This section searches 9 crystals that contain iodine for one with a formation energy of -1.69 eV/atom, within 0.06 eV/atom, calculating one candidate at a time with PBEsol in VASP 6.6.1. The table below lists the mean nearest-neighbour distance of each candidate, taken from earlier calculations.

| candidate | structure | mean nearest-neighbour distance (Å) |
|---|---|---|
| Cs3KI4 | Pm-3m | 3.765 |
| Li4HI3 | Pm-3m | 2.851 |
| Cs3RbI4 | Pm-3m | 3.787 |
| LuCuBiI | P3m1 | 2.682 |
| Pd2Sb2PI | P2_1 | 2.571 |
| CsSnI2Br | Pmmm | 3.232 |
| Cs2SnI4BrCl | I4mm | 2.999 |
| Cs3NaI4 | Pm-3m | 3.729 |
| Ag5I2Cl3 | Immm | 2.755 |

Earlier results for crystals that contain iodine show that those with a larger mean nearest-neighbour distance mostly have a lower formation energy. This guides the choice of candidates. A first calculation, for Cs2SnI4BrCl, yields a formation energy of -1.24 eV/atom. The next candidate, CsSnI2Br, has a larger mean nearest-neighbour distance (3.232 Å), as the last result was too high. It gives -1.16 eV/atom. Contrary to the rule of thumb, the result for CsSnI2Br is further from the target. The mean nearest-neighbour distance alone does not settle the matter, and the search proceeds. Since the result is too high, the next candidate has a larger mean nearest-neighbour distance. Cs3NaI4, with 3.729 Å, gives -1.56 eV/atom. Too high. Moving to a larger mean nearest-neighbour distance, the next choice is Cs3RbI4 (3.787 Å), which yields -1.68 eV/atom. With this crystal found, the search is complete after four runs.